For Ta2Nb4AsP5 (Imm2) I look for the strain along [001] under uniaxial stress at which the volume per atom comes to 16.31 Å³, within 0.01 Å³, using r2SCAN calculations in VASP 6.6.1. For this question I work with the settings 0, +1, +2 and +3 % only, because those are the ones at which a run can be done.

Starting at 0 %, I find 16.15 Å³.

The value so far is too low. Since stretching a crystal usually gives it more volume, I move to +1 %, which gives 16.23 Å³.

A straight line through the last two runs reaches the target at about +2.0 %. The nearest setting available is +2 %, which gives 16.31 Å³.

This is near enough to 16.31 Å³, and the search is finished.